For HfRh3Ir3As4 (Amm2), which share of Rh replaced by Co gives a lattice parameter c of 12.202 Å, within 0.030 Å? I find out by running PBE calculations in VASP 6.6.1. You can choose among 0, 33.3, 66.7 and 100 %, since these are the settings at which runs can be done.

At 0 %, the first result is 12.778 Å. Too high on the first run, at a setting that cannot be pushed further: so the remaining candidates all lie on one side. The next run uses 66.7 % and gives 12.397 Å. I moved in the right direction but fell short, so the next run is at 100 %, further on. It gives 12.187 Å. That is within the tolerance, which ends the search. Exactly 12.202 Å would lie at about 97.6 %, interpolating between the runs.